Candidates for a given minimum direct gap from crystals of four elements

The goal is to find, among 11 crystals of four elements, a crystal with a minimum direct gap of 0.638 eV. A deviation of 0.050 eV is accepted. The minimum direct gap of each candidate is computed separately with PBE+D3 in CP2K 2026.2. The candidates and their formation energies, known from earlier calculations, are shown in the table below.

| candidate | structure | formation energy (eV/atom) |
|---|---|---|
| Al2GaAs2P | Cm | −0.5037 |
| Al3SbAsP | P3m1 | −0.3747 |
| GaInBP3 | P3m1 | −0.0676 |
| Al2InAs2P | Cm | −0.4515 |
| Al2B2AsN3 | Pmm2 | −0.4114 |
| LiIn2AgSe4 | I-4 | −0.6827 |
| Ba2Ga2HgO6 | R-3m | −1.7548 |
| AlGaIn2O6 | P-6m2 | −2.0200 |
| Al2In3As4P | R3m | −0.3421 |
| Al4SbAsP2 | Pmm2 | −0.4564 |
| NaTlSb2S4 | C2/m | −0.6056 |

For crystals of four elements, earlier results link the formation energy and the minimum direct gap. Where the formation energy is higher, the minimum direct gap is mostly smaller. This guides the selection.

We start with Al2In3As4P. The calculation gives 0.308 eV. The result falls short of the target. So we choose NaTlSb2S4, whose formation energy is lower at −0.6056 eV/atom. Its result is 0.799 eV. From a linear estimate through the last two points, the target lies at a formation energy of about −0.5192 eV/atom. Al2GaAs2P, at −0.5037 eV/atom, comes closest and returns 1.677 eV. Al2GaAs2P does not follow the rule of thumb. Its result lies further from the target, so other factors besides formation energy matter. Since the value exceeds the target, the next candidate should have a higher formation energy. I chose Al3SbAsP (−0.3747 eV/atom) and obtained 0.638 eV. The tolerance is met by this crystal. The search took four runs in total.